**Setting the volume per atom of Si2GeO6 (C2) by varying the strain along [100] under uniaxial stress**

Sought: the strain along [100] under uniaxial stress that brings the volume per atom of Si2GeO6 (C2) to 13.27 Å³, within 0.01 Å³. Each run uses PBEsol in VASP. Only the settings 0, +0.8, +1.6 and +2.4 % are available for calculation, and no values in between can be run.

A first run at 0 % yields 13.08 Å³. It is known that stretching a crystal usually gives it more volume. Because the current value is too low, the next run used +0.8 % and obtained 13.15 Å³. The last two runs, joined by a straight line, point to about +2.17 %. At +2.4 %, the nearest available setting, the result is 13.27 Å³. Since the result is within the tolerance, the search ends.